Which shear strain between [11-20] and [1-100] gives Sb2Te3 (R-3m) a minimum direct gap of 0.536 eV, within 0.006 eV? This is found by calculation, with M06-SX in VASP 6.6.1. Geometries come from an earlier relaxation with HSE06+D3. Runs are possible only at 0, +1.2, +2.4 and +3.6 %.

At +3.6 %, the first calculation gives 0.407 eV. Since the first run sat at the edge of the available settings and its value was too low, the remaining settings all lie on one side. Of these, +1.2 % is tried next and gives 0.517 eV. Still short of the target, so the search continues in the same direction to 0 %, giving 0.534 eV. That meets the target of 0.536 eV within the tolerance, so no further runs are needed.